The goal is an effective hole mass of 3.282 mₑ, to within 0.090 mₑ, among 12 crystals of three elements. Candidates are calculated one after another with PBE in SIESTA 5.4.2. The candidates and their band gaps, as obtained in earlier calculations:

| candidate | structure | band gap (eV) |
|---|---|---|
| GaPO4 | C222_1 | 4.11 |
| Ga5As2P3 | R3m | 0.83 |
| Zn2TeS | P3m1 | 0.43 |
| InPO3 | R32 | 1.02 |
| LiAg3I4 | C2/m | 1.33 |
| MgSiP2 | Pna2_1 | 1.86 |
| ScNiSb | half-Heusler | 0.31 |
| Ti3Si3N8 | P-6 | 1.88 |
| AlGaO3 | R-3 | 3.71 |
| Al3InSb4 | P-43m | 0.82 |
| Zn2GeO3 | P3m1 | 0.64 |
| Zn5Te3Se2 | R3m | 0.70 |

Among crystals of three elements, a larger band gap has mostly gone with a larger effective hole mass in earlier results, and the search uses this.

The calculation for Zn2GeO3, the first candidate, yields 2.307 mₑ.

Too low, so next comes a crystal with a larger band gap: MgSiP2, at 1.86 eV. It gives 0.453 mₑ.

MgSiP2 breaks the rule of thumb: its result lies further from the target, so more than the band gap plays a part. Since that is too low, GaPO4, with a larger band gap of 4.11 eV, is next. Result: 3.323 mₑ.

This crystal matches the target value 3.282 mₑ, so the search stops after three runs.